Search among films with (11-20) faces for a specified surface energy

The aim was to find which of 9 films with (11-20) faces has a surface energy of 0.343 J/m² to within 0.030 J/m². Candidates were calculated one after another with UPET 0.3.1 at the PET-OMat-S level. Earlier calculations provide the mean nearest-neighbour distance for every candidate. These values are given below.

```
candidate,crystal structure,film,mean nearest-neighbour distance (Å)
MgZn4Te5(11-20),R3m,4.3 Å,2.6251
Zn4CdSe5(11-20),R3m,4.1 Å,2.4242
RbTiPBr2(11-20),P-6m2,6.3 Å,2.6534
MgZnCdTe3(11-20),P3m1,4.5 Å,2.6907
K4HgP2(11-20),R-3m,14.0 Å,2.8846
ScGaN2(11-20),P3m1,5.1 Å,1.9554
VGe2Sb(11-20),R3m,5.4 Å,2.5333
InAgO2(11-20),R-3m,4.9 Å,2.0671
Ga2BiAs(11-20),R3m,6.4 Å,2.5648
```

Earlier results for films with (11-20) faces show that those with a larger mean nearest-neighbour distance mostly have a lower surface energy. This trend was used to guide the choice of candidates.

The calculation for VGe2Sb(11-20), chosen as the first candidate, yielded 0.579 J/m². As the value was too high, MgZnCdTe3(11-20) was taken next because of its larger mean nearest-neighbour distance of 2.6907 Å. A value of 0.190 J/m² was obtained. A straight line through the last two results put the target at a mean nearest-neighbour distance of about 2.6288 Å. Of the candidates left, MgZn4Te5(11-20) came nearest, at 2.6251 Å, and gave 0.196 J/m². A crystal with a smaller mean nearest-neighbour distance was required, since the result was too low. For Ga2BiAs(11-20), with 2.5648 Å, the calculation yielded 0.348 J/m². Agreement within the tolerance was thereby obtained, and the search among the crystals was ended after four runs.